# Screening crystals of space group P4/mmm that contain lanthanum for a target density of states near the Fermi level

Which of 11 crystals of space group P4/mmm that contain lanthanum has a density of states near the Fermi level of 1.606 states/eV per atom, within 0.060 states/eV per atom? The density of states near the Fermi level is calculated for one candidate at a time, with PBE in FLEUR. All structures come from an earlier relaxation with PBEsol. For each candidate, the known mean atomic mass is shown in the table.

| candidate | mean atomic mass (u) |
|---|---|
| CaLaSn6 | 111.4 |
| La2NiSiO6 | 46.1 |
| LaCd2Ru2B | 96.1 |
| LaMnZn2 | 81.2 |
| La6MgAl | 110.6 |
| La2AlRuO6 | 50.2 |
| CaLa | 89.5 |
| RbLaTi2S6 | 51.2 |
| La2ScFeO6 | 47.5 |
| LaSm | 144.6 |
| LaMnAu2 | 146.9 |

Among crystals of space group P4/mmm that contain lanthanum, a higher mean atomic mass mostly goes with a higher density of states near the Fermi level. This follows from earlier results and guides the search.

The first candidate is La2AlRuO6. Its density of states near the Fermi level comes out at 0.362 states/eV per atom. This is too low, so the next candidate has a higher mean atomic mass: CaLa, with 89.5 u. It gives 1.579 states/eV per atom. The result is close enough to the target of 1.606 states/eV per atom. This crystal is the answer, found after two runs.